The question is which of 11 crystals that contain lutetium has a longitudinal speed of sound of 5.38 km/s, to within 0.08 km/s. Candidates are calculated one after the other with SevenNet-l3i5 in SevenNet 0.13.0.

For each candidate the mean atomic mass is known in advance, as listed below.

```
candidate          mean atomic mass (u)
LuYSi2O7 (C2/c)                   39.28
LuNbO4 (P2_1)                     55.31
LuScSi2O7 (C2)                    35.28
LuYTa2O8 (C2)                     62.81
LuYAl2O6 (P2_1/c)                 41.38
Lu2AlGaO6 (Cm)                    54.26
LaLuAl2O6 (Fm-3m)                 46.38
Lu2CdSiO6 (R-3)                   58.64
Gd4LuSc3O12 (P-1)                 56.54
LuScAlBiO6 (R3)                   55.19
Lu2YAlN4 (R3m)                    65.23
```

Earlier work on crystals that contain lutetium links the mean atomic mass to the longitudinal speed of sound inversely. Where the mean atomic mass is higher, the longitudinal speed of sound mostly falls. This guides the selection.

The calculation begins with Gd4LuSc3O12 and yields 5.91 km/s. The value exceeds the target, so the search moves to a higher mean atomic mass. The next candidate, LuYTa2O8, has 62.81 u. It yields 5.35 km/s. This crystal is therefore the one sought, and the search ends.